The target is a work function of 4.67 eV, within 0.05 eV. The candidates are 12 films with (101) faces. Each run uses PBE in CP2K on one candidate.

Earlier calculations give the mean nearest-neighbour distance for every candidate. They are listed below.

| candidate | crystal structure | film | mean nearest-neighbour distance (Å) |
|---|---|---|---|
| NiCu(101) | – | 8 Å, Cu at the surface | 2.4405 |
| NiW2(101) | I4/mmm | 8.9 Å | 2.5467 |
| SrNi2As2(101) | I4/mmm | 11.6 Å | 2.4964 |
| Pt2Si(101) | I4/mmm | 9.8 Å | 2.4251 |
| WSi2(101) | – | 9 Å, Si at the surface | 2.5619 |
| Ba3Zn6Bi2As4(101) | – | 12 Å, Bi at the surface | 2.7306 |
| AlNi2Cu(101) | – | 8 Å, Al at the surface | 2.4405 |
| Al2Cu(101) | – | 8 Å, Cu at the surface | 2.4998 |
| BaRu2As2(101) | I4/mmm | 7.9 Å | 2.6332 |
| Ni2CuAg(101) | – | 8 Å, Ag at the surface | 2.4405 |
| CoPtSi4(101) | P4/mmm | 6.4 Å | 2.3278 |
| BaCr2As2(101) | I4/mmm | 7.8 Å | 2.6509 |

Within films with (101) faces, the work function is mostly smaller where the mean nearest-neighbour distance is larger. This rule from earlier results directs the search.

A first calculation for WSi2(101) yields a work function of 5.06 eV. Too high a value calls for a larger mean nearest-neighbour distance. The next candidate is BaCr2As2(101), at 2.6509 Å. The result is 3.84 eV. A straight line through the last two results puts the target at a mean nearest-neighbour distance of about 2.5904 Å. Among the remaining candidates, BaRu2As2(101) comes nearest, at 2.6332 Å. It gives 4.08 eV. The mean nearest-neighbour distance of the wanted crystal is expected between 2.5619 Å and 2.6332 Å. This follows from the results so far and the rule used in the search. No untried candidate falls between these values. The search closes after three runs. The nearest result is that of WSi2(101), at 5.06 eV.